## Locating the share of O replaced by S at which HfTi3O8 (Cmmm) attains a given density

For HfTi3O8 (Cmmm), the share of O replaced by S is sought at which the density equals 5.07 g/cm³ to within 0.08 g/cm³. The calculations employ PBE and were run in GPAW. Only the settings 0, 25, 50, 87.5 and 100 % are open to calculation in the present work.

The initial run was made at 100 % and produced 3.88 g/cm³. The starting setting was the most extreme one available. Its value fell short of the target. Settings on the far side do not exist, so the search moved the other way. With 50 %, the value is 4.70 g/cm³. A straight line through the last two runs reaches the target at about 27 %. The nearest available setting is 25 %, which gave 5.10 g/cm³. This value agrees with the target of 5.07 g/cm³ within the tolerance, and the search ends here.

The table below gives the complete record of runs, arranged in the order in which they were made.

```
share replaced (%),density (g/cm³)
100,3.88
50,4.70
25,5.10
```